This search looks for the share of Se replaced by S that gives GeSe2 (Ibam) a lattice parameter c of 6.17 Å ± 0.01 Å. The runs are made with PBE+D3(BJ) in CP2K 2026.2. Runs are possible only at 0, 25, 50, 75 and 100 %.

A first calculation at 50 % yields 6.02 Å.

The value is below the target. With one point the direction is unknown. A second run at 0 % gives 6.17 Å.

This is within the tolerance. The search ends.